At which thickness of a hydrogen-capped film with (10-10) faces does the electron affinity of Ge (P6_3/mmc) reach 3.42 eV, within 0.02 eV? Calculations with PBEsol in Quantum ESPRESSO answer this. Runs are available only at 3.5, 6.9, 10.4 and 13.9 Å.

The run at 10.4 Å comes first and gives 3.63 eV. This exceeds the target, but a single run cannot show the direction. At 3.5 Å, the second run yields 3.41 eV. That matches 3.42 eV within tolerance, so the search stops here, after two runs.